We want the pressure that brings the density of ScAgSe2 (P-3m1) to 6.36 g/cm³, give or take 0.01 g/cm³. Calculations with PBEsol, run in VASP, are used to find it. Worth bearing in mind that runs are limited to 0, 1, 2 and 3 GPa.

The first run, at 3 GPa, gives 6.43 g/cm³.
Because pressure raises the density, and the current value is too high, 1 GPa is the setting to try next. It gives 6.28 g/cm³.
By a linear estimate the target sits at about 2.1 GPa, so the next run is at the nearest available setting, 2 GPa. Result: 6.36 g/cm³.
Inside the tolerance, so no further runs are needed. Three runs in all.